Here is how I searched 8 crystals that contain bismuth for a formation energy of -2.0946 eV/atom, to within 0.0900 eV/atom. Each candidate was calculated separately with PBEsol in ABINIT. For each candidate, the mean nearest-neighbour distance is known from calculations done before:

```
candidate            mean nearest-neighbour distance (Å)
K2LiBiI6 (Fm-3m)                                   3.157
GaBiAsP (Pmm2)                                     2.502
NaV2BiO7 (C2)                                      1.811
Ba2BiSbCl2O4 (Amm2)                                2.442
Sc2BiIO4 (P4/mmm)                                  2.201
Ba2NbBiO6 (I4/m)                                   2.176
Tl2Bi2Te3Se (Cm)                                   3.090
Ga4Bi2SbP (I-42m)                                  2.512
```

For crystals that contain bismuth, previous results suggest that a larger mean nearest-neighbour distance tends to mean a higher formation energy, and I picked candidates accordingly.

1. I began with Ba2NbBiO6 and found a formation energy of -2.5351 eV/atom.
2. That was too low. I tried GaBiAsP next, with a mean nearest-neighbour distance of 2.502 Å, which is larger, and found 0.1037 eV/atom.
3. The last two points, on a straight line, suggest a mean nearest-neighbour distance of about 2.230 Å. Among those left, Sc2BiIO4 is nearest with 2.201 Å. It came out at -2.3814 eV/atom.
4. As the last result was too low, the search moved to a larger mean nearest-neighbour distance and took Ba2BiSbCl2O4 (2.442 Å), giving -2.0983 eV/atom.

So this one fits, and I did not need to look further.